The target is a band gap of 0.243 eV for Sn3N4 (P6_3/m), with a tolerance of 0.090 eV. The setting varied is share of Sn replaced by Ge, and each point is calculated with PBEsol in the unnamed code. Only 16.7, 66.7, 83.3 and 100 % can be used as settings for the runs.

Starting from 100 % gives 2.087 eV.

Too high a value from the first run, made at the outermost setting, leaves one side to search. Running 83.3 % next yields 1.532 eV.

The last two runs, joined by a straight line, point to about 45 %. At 66.7 %, the nearest setting available, the result is 1.134 eV.

By a linear estimate, the target lies at about 30 %. The next run uses 16.7 %, the nearest available, and gives 0.274 eV.

That matches the target of 0.243 eV within the tolerance, and the search stops here.